We look for the pressure that brings the lattice parameter a of In2Ge2O7 (C2/m) to 6.7341 Å, to within 0.0040 Å, calculating with revPBE+D3(BJ) in CP2K 2026.2. Calculations were possible only at 0, 2.5, 5, 7.5 and 10 GPa.

The search begins at 0 GPa, with a result of 6.7994 Å. The value so far is too high. Since pressure usually shortens the lattice parameters, the next setting should lie on the side that corrects this, so we try 2.5 GPa, which gives 6.7700 Å. Drawing a straight line through the last two results, we expect the target at about 5.6 GPa. The nearest setting we can use is 5 GPa. It gives 6.7434 Å. The step helped but fell short, so we push on to 7.5 GPa. The result is 6.7229 Å. The results for 5 GPa and 7.5 GPa, two neighbouring settings, bracket the target of 6.7341 Å, but each lies outside the tolerance. The nearest is the one for 5 GPa, which gives 6.7434 Å. A straight line between the two results crosses the target at about 6.1 GPa.